Search for the shear strain between [110] and [001] that gives BaTiO3 (cubic perovskite) a target minimum direct gap

At which shear strain between [110] and [001] does BaTiO3 (cubic perovskite) have a minimum direct gap of 1.71 eV? A deviation of up to 0.01 eV is accepted. The search uses PW91 calculations run in SIESTA. Only the settings 0, +1.8, +3.6 and +5.4 % are available for runs.

The first run is made at 0 %. It gives 1.89 eV. Run 1 used the outermost setting. The value was above the target. Settings past this end do not exist. The search therefore continues inward with +3.6 %. This run gives 1.71 eV. This lies within the tolerance. The search ends after two runs.